Problem: which of 12 crystals of four elements has an effective hole mass of 0.84 mₑ, within 0.06 mₑ? The effective hole mass is calculated with LDA in VASP 6.6.1, one candidate at a time. From earlier calculations, the minimum direct gap of every candidate is known. The values are:

| candidate | minimum direct gap (eV) |
|---|---|
| Ta2VSbO10 (Pm) | 1.3 |
| AlGa6InAs8 (I-42m) | 0.5 |
| SrTiAl2O6 (R32) | 1.9 |
| WMoSeS3 (Cm) | 1.5 |
| Mg3Cd5Te6Se2 (R3m) | 0.5 |
| Ba2TaBiO6 (Fm-3m) | 2.4 |
| Li2NbSbO6 (R-3) | 3.4 |
| VInPb2O6 (Amm2) | 2.4 |
| Mg5CdTe3S3 (P3m1) | 0.7 |
| ZrTi2Pb3O9 (Cm) | 2.3 |
| MgZn3Pb2Se6 (P31m) | 0.5 |
| AlIn2AsP2 (Imm2) | 1.0 |

For crystals of four elements, earlier results indicate that the effective hole mass is mostly larger where the minimum direct gap is larger. The choice of candidates follows this trend.

1. For Mg5CdTe3S3, the first candidate, the calculated effective hole mass is 0.33 mₑ.
2. Since the value is below the target, we move to a larger minimum direct gap and take WMoSeS3, whose minimum direct gap is 1.5 eV. The result is 0.74 mₑ.
3. The linear estimate from the last two results is a minimum direct gap of about 1.7 eV. The closest remaining candidate is SrTiAl2O6, at 1.9 eV, which gives 1.31 mₑ.

After three runs, the search stops here. The rule and the results so far place the minimum direct gap of the wanted crystal between 1.5 eV and 1.9 eV. No untried candidate has a minimum direct gap in that range. The closest value came from WMoSeS3, with 0.74 mₑ.